The volume per atom of CoSO4 (Cmcm) as a function of pressure

The search concerns CoSO4 (Cmcm) and asks which pressure brings its volume per atom to 10.961 Å³, within 0.030 Å³. The answer is obtained from PBE calculations in the unnamed plane-wave code. Calculations are available only at 0, 1.5, 3 and 4.5 GPa.

The search begins at 0 GPa, where the result is 11.636 Å³.

The value obtained so far is too high. Since pressure lowers the volume per atom, the next setting is 1.5 GPa, which gives 11.375 Å³.

The last two results, joined by a straight line, point to about 3.9 GPa. The nearest available setting is used, at 4.5 GPa, and gives 10.943 Å³.

With this result inside the tolerance, the search is complete after three runs.